The goal is to find which of 13 carbon-doped crystals that contain nitrogen has a substitution energy of 3.0 eV, within 0.1 eV. The substitution energy is calculated with SevenNet-l3i5 in SevenNet 0.13.0, one candidate at a time. Earlier calculations provide the change in volume per atom of all candidates. These values are listed below.

```
candidate,crystal structure,defect,change in volume (%)
Ge2SnN4,Imma,"C-doped, cell of 28 atoms",0.27
Sc3Al2N5,C2/m,"C-doped, cell of 30 atoms",0.94
Ti4NbN5,C2/m,"C-doped, cell of 30 atoms",0.47
YSc4GaN6,P2/m,"C-doped, cell of 24 atoms",1.20
Ge3N4,P31c,"C-doped, cell of 28 atoms",1.02
Sc3AlN4,Cmmm,"C-doped, cell of 32 atoms",0.54
Zr4Hf3N7,C2/m,"C-doped, cell of 28 atoms",0.69
Hf3ZnN,Cmcm,"C-doped, cell of 30 atoms",0.54
Zr2Hf3N5,R-3m,"C-doped, cell of 30 atoms",0.56
Zr2HfN3,P-3m1,"C-doped, cell of 36 atoms",0.54
InAlN2,Cm,"C-doped, cell of 36 atoms",0.75
Zr3N4,Fd-3m,"C-doped, cell of 28 atoms",0.54
Ca3LiMgB3N6,R-3m,"C-doped, cell of 28 atoms",2.07
```

Earlier results for carbon-doped crystals that contain nitrogen show a trend. Those with a larger change in volume per atom mostly have a higher substitution energy. We use this to guide the choice.

The search begins with C-doped Ti4NbN5. Its substitution energy is 1.4 eV.

The result falls short of the target. The next crystal needs a larger change in volume per atom. C-doped YSc4GaN6 fits this with 1.20 %. Its result is 3.0 eV.

The target of 3.0 eV is met within the tolerance. The search over crystals took two runs.